## A survey of films with (111) faces in search of a wanted work function

To find a crystal among 13 films with (111) faces whose work function is 4.6 eV, within 0.1 eV, we run PBE calculations in Quantum ESPRESSO for one candidate at a time.

Earlier calculations give the mean nearest-neighbour distance for every candidate, as listed in the following table.

```
candidate       crystal structure                     film  mean nearest-neighbour distance (Å)
In2Au(111)           antifluorite                   11.6 Å                               2.8909
Ti(111)                       fcc                    4.7 Å                               2.6621
Ni3Pd(111)             Cu3Au type                    6.3 Å                               2.5174
HfRh3(111)             Cu3Au type                    4.5 Å                               2.6553
Al2Pd(111)                      –  14 Å, Al at the surface                               2.5412
Zr2Cd3Ir3(111)                  –   9 Å, Cd at the surface                               2.6874
Pt(111)                       fcc                   20.6 Å                               2.7987
AuW3(111)                       –   7 Å, Au at the surface                               2.6280
Ti2In5(111)                     –   8 Å, Ti at the surface                               2.9842
La9Al2In(111)                   –   9 Å, Al at the surface                               3.3836
Ag(111)                       fcc                    4.8 Å                               2.9077
Ti2Al3(111)                     –  12 Å, Ti at the surface                               2.7898
Cu(111)                       fcc                   10.5 Å                               2.5571
```

In earlier results for films with (111) faces, the mean nearest-neighbour distance and the work function mostly move in opposite directions, those with a larger mean nearest-neighbour distance having a smaller work function. We follow this trend in choosing. The first candidate is Ti2Al3(111), and its work function comes out as 4.4 eV. Since the result is too low, we move to Zr2Cd3Ir3(111), whose mean nearest-neighbour distance of 2.6874 Å is smaller. Its result is 4.2 eV. Against expectation, Zr2Cd3Ir3(111) moved away from the target, a reminder that the mean nearest-neighbour distance is only a rough guide. Being below the target, this points to a smaller mean nearest-neighbour distance, so we try Cu(111) at 2.5571 Å. It yields 4.8 eV. From a linear estimate based on the last two candidates, a mean nearest-neighbour distance of about 2.6005 Å should meet the target. The nearest remaining crystal is AuW3(111), with 2.6280 Å, and its result is 4.8 eV. The result is too high. Following the rule of thumb, we pick Ti(111), which has a larger mean nearest-neighbour distance of 2.6621 Å, and obtain 4.3 eV. The result is too low. Following the rule of thumb, we pick HfRh3(111), which has a smaller mean nearest-neighbour distance of 2.6553 Å, and obtain 4.6 eV. This crystal is the one we were looking for, found after six runs.